Target: a minimum optical phonon frequency of 196 cm⁻¹ ± 1 cm⁻¹ for TaNbP2 (P-6m2), by adjusting the pressure. Calculations: r2SCAN, the unnamed code. Runs are only possible at the settings 0, 4, 8 and 16 GPa.

A first run at 0 GPa yields 186 cm⁻¹.

Since the first run already sat at the end of the range and fell short of the target, only settings on one side are left. Next is 4 GPa: 191 cm⁻¹.

A straight line through the last two runs reaches the target at about 8.0 GPa. The nearest available setting is 8 GPa, which gives 196 cm⁻¹.

That is close enough to the target of 196 cm⁻¹, and no further runs are needed.